## Finding the biaxial strain in the (001) plane that gives Ca2SiO4 (Pnma) a chosen volume per atom

For Ca2SiO4 (Pnma), what biaxial strain in the (001) plane gives a volume per atom of 13.561 Å³ within 0.040 Å³? Calculations with r2SCAN, done in VASP, will tell us. Only a fixed set of settings is available for the runs, namely -4.5, -3, -1.5 and 0 %.

To start, we try 0 %, which gives 13.810 Å³. The result so far is too high. Since stretching a crystal usually gives it more volume, the next setting should lie on the side that corrects this, so we ran -1.5 %, which gave 13.545 Å³.

This meets the target within the tolerance, and the search stops here. All together, two runs were made. An interpolation between the runs suggests that about -1.41 % would give exactly 13.561 Å³.